**Search for a target formation energy among crystals of space group P4/nmm that contain bromine**

The aim was to find which of 11 crystals of space group P4/nmm that contain bromine has a formation energy of -2.03 eV/atom, within 0.07 eV/atom. Candidates were calculated one after another using PBE in Quantum ESPRESSO 7.5. Earlier calculations provide the mean nearest-neighbour distance for every candidate. These values are given in the following table.

```
candidate  mean nearest-neighbour distance (Å)
SnIBr                                     3.27
Ag2HBr                                    2.05
Ag2BrCl                                   2.77
SnBrCl                                    3.08
CdIBr                                     3.16
Ag2IBr                                    2.88
ZrBrCl                                    2.80
SrIBr                                     3.34
FeBrCl                                    2.77
BaBrCl                                    3.18
PbIBr                                     3.31
```

For crystals of space group P4/nmm that contain bromine, earlier results indicate that the formation energy is mostly lower where the mean nearest-neighbour distance is larger. The choice of candidates follows this trend.

The first calculation, for PbIBr, gave -0.83 eV/atom. To lower the result, the next candidate needed a larger mean nearest-neighbour distance. SrIBr, with 3.34 Å, gave -2.01 eV/atom. It is therefore the crystal that was looked for. The search required two runs.